## TiMoSnC (Pmm2): pressure needed for a given mean nearest-neighbour distance

At which pressure does TiMoSnC (Pmm2) have a mean nearest-neighbour distance of 2.232 Å? Tolerance 0.001 Å. Runs use SevenNet-l3i5 in SevenNet. Settings are limited to 0, 1.5, 3 and 6 GPa. Other values cannot be run.

Run 1, at 0 GPa, gives 2.242 Å.

The result is too high. From physics, pressure usually brings the atoms closer together. So the search goes to 3 GPa. It gives 2.232 Å.

This meets the target of 2.232 Å. Done after two runs.